## Tuning the in-plane stress of AlAgSe2 (I-42d) by biaxial strain in the (001) plane

Problem: find the biaxial strain in the (001) plane for which the in-plane stress of AlAgSe2 (I-42d) equals −0.260 GPa within a tolerance of 0.050 GPa. Calculations use HSE06 in VASP. Consider only -1, -0.5, +0.5 and +1 %, since runs at any other setting are not possible here.

At +0.5 %, the calculation yields 0.270 GPa. The value so far is too high. Since more stretching needs more tensile stress, the next setting is −1 %. It gives −0.566 GPa.

From the last two runs, a linear estimate gives −0.45 %. The run at the nearest setting, −0.5 %, yields −0.278 GPa. The value is accepted. In total, three runs were made.